### Searching among crystals that contain zirconium for a target formation energy

Among 11 crystals that contain zirconium, we look for a formation energy of -1.6669 eV/atom, allowing a tolerance of 0.1000 eV/atom. The formation energy is computed with r2SCAN in the unnamed code, one candidate at a time.

Each candidate's mean atomic mass is available beforehand and is shown below.

| candidate | mean atomic mass (u) |
|---|---|
| ZrTi3N4 (P4/mmm) | 36.4 |
| Zr2MoC (P6_3/mmc) | 72.6 |
| Sr4ZrHfTi2O12 (Pmm2) | 45.4 |
| Zr3HfO8 (Pmmm) | 48.3 |
| ZrHfNb2N4 (P-6m2) | 63.9 |
| ZrHf2SnO8 (I-42m) | 57.9 |
| Zr2WN3 (P-3m1) | 68.1 |
| Zr2HfCN2 (I4/mmm) | 66.8 |
| Zr2BC (P-3m1) | 51.3 |
| Zr2InN (P6_3/mmc) | 77.8 |
| ZrTiGe (R3m) | 70.6 |

The choice of the next candidate follows a tendency seen in earlier results for crystals that contain zirconium, where a higher mean atomic mass mostly goes with a higher formation energy. For Zr2MoC, the first candidate, the formation energy comes out as -0.2514 eV/atom. This is too high, so a crystal with a lower mean atomic mass comes next: ZrHf2SnO8, whose mean atomic mass is 57.9 u. It gives -3.2408 eV/atom. The last two results define a straight line that reaches the target at a mean atomic mass of about 65.6 u. The nearest candidate still available is Zr2HfCN2, with 66.8 u, and its result is -1.7083 eV/atom. With -1.7083 eV/atom, Zr2HfCN2 meets the target, so three runs were needed in total.